At what thickness of a film with (11-20) faces does the electron affinity of AlBN2 (P3m1) come to 3.461 eV, within 0.040 eV? To find out, calculations were run with LDA in VASP. Before these calculations, the structures had been relaxed with PBEsol. Calculations are available only at the settings 4.3, 5.7, 7.1 and 8.6 Å.

The initial run is made at 7.1 Å and gives 2.836 eV. Since the result is too low and its dependence on the setting is not yet known, a second calculation is made at 8.6 Å, giving 2.750 eV. The change went the wrong way. A calculation on the other side, at 5.7 Å, yields 3.105 eV. The last step went in the right direction but not far enough, so the next run is made further on, at 4.3 Å. It gives 3.454 eV. This is close enough to the target of 3.461 eV, and the search stops.

The table below lists all runs described above, in the order in which they were carried out.

| thickness (Å) | electron affinity (eV) |
|---|---|
| 7.1 | 2.836 |
| 8.6 | 2.750 |
| 5.7 | 3.105 |
| 4.3 | 3.454 |